## Finding a crystal with a chosen minimum direct gap among films that contain boron

Here we search among crystals. There are 11 films that contain boron to choose from. We want a minimum direct gap of 4.571 eV (within 0.090 eV). Each calculation uses VASP with PBEsol and covers one candidate. Each candidate's mean nearest-neighbour distance is known from earlier calculations. The table lists them.

```
candidate,crystal structure,film,mean nearest-neighbour distance (Å)
Al4BSb5(100),Imm2,4.2 Å,2.4632
InBSbP(11-20),P3m1,3.9 Å,2.1105
GaBN2(11-20),P3m1,5.7 Å,1.5544
GaBSbAs(11-20),R3m,3.8 Å,2.1561
BP(10-10),wurtzite,13.8 Å,1.9197
GaCu2BS4(100),I-4,10.2 Å,2.0227
AlB4As5(11-20),R3m,7.0 Å,2.0703
GaBSO2(010),Ima2,9.0 Å,1.6500
BN(10-10),wurtzite,8.8 Å,1.4970
BAsO4(100),I-4,9.0 Å,1.5111
AlB3As2P2(010),Cm,8.5 Å,2.0316
```

Here a rule from films that contain boron helps. As the mean nearest-neighbour distance goes up, the minimum direct gap mostly goes down in these crystals. We choose accordingly.

First up: AlB3As2P2(010). We get a minimum direct gap of 0.436 eV.

With the result below the target, the search moved to BAsO4(100), whose mean nearest-neighbour distance is smaller at 1.5111 Å, and obtained 3.115 eV.

Since the value is too low, a crystal with a smaller mean nearest-neighbour distance is chosen next. This is BN(10-10), with 1.4970 Å, and it gives 4.597 eV.

So this is the crystal that matches the target of 4.571 eV. The search ends.